At which biaxial strain in the (0001) plane does the strain normal to the plane of HfTaFe4 (P6_3mc) reach 0.38 %, within 0.09 %? Calculations with PET-OMat-S in UPET 0.3.1 answer the question. Calculations are available only at -1.5, -0.75, +0.75 and +1.5 %.

The calculation at -1.5 %, the first in the series, gives 0.87 %. So far the value is too high. It is known that a crystal that is stretched in a plane usually gets thinner across it, and this points to +0.75 % as the next setting. The calculation there gives -0.45 %.

The last two runs, joined by a straight line, point to about -0.66 %. The nearest setting on offer is -0.75 %. It gives 0.42 %. This meets the target of 0.38 % within the tolerance, which ends the search.